### A wanted band gap within a set of crystals of two elements

We have 8 crystals of two elements and want one with a band gap of 1.952 eV, give or take 0.200 eV. The band gap is calculated with HSE06+D3(BJ), using the unnamed plane-wave code, for one crystal at a time. Before these calculations, the structures had been relaxed with r2SCAN+D3(BJ), which is not the method used for the values here.

To guide the search we use the mean atomic mass, already known for each candidate and listed below.

```
candidate          mean atomic mass (u)
NbF4 (I4/mmm)                     33.78
HfS2 (CdI2 type)                  80.87
Te2C (R-3c)                       89.07
Se2C (R-3c)                       56.65
CO2 (R-3c)                        14.67
HfTe2 (CdI2 type)                144.56
CS2 (R-3c)                        25.38
W2N3 (P6_3/mmc)                   81.94
```

For crystals of two elements, earlier results give a useful rule: the mean atomic mass and the band gap mostly move in opposite directions, so a higher mean atomic mass points to a smaller band gap. We let this guide the search. Our first calculation is for Se2C, with a result of 2.890 eV. That is too high, so we turn to a crystal with a higher mean atomic mass: HfS2, with 80.87 u. It gives 1.858 eV. This crystal is the one we were looking for, since its result lies within the tolerance of the target.